Calculations with PBE+D3 in GPAW were run to find the thickness of a film with (100) faces that brings the ionisation energy of SiO2 (rutile) to 8.573 eV, within 0.009 eV. The crystal structures were relaxed with PBE before these calculations. Runs are restricted to 6.4, 8.5, 10.6 and 12.7 Å, and no intermediate settings can be computed.

At 6.4 Å, the first run gives 8.714 eV. A value that is too high, from a first run at an extreme setting, leaves settings on one side only. Next in line was 8.5 Å, which gave 8.622 eV.

At 10.6 Å, beyond the last setting in the same direction, the result is 8.567 eV. That is close enough to 8.573 eV, so the search stops after three runs.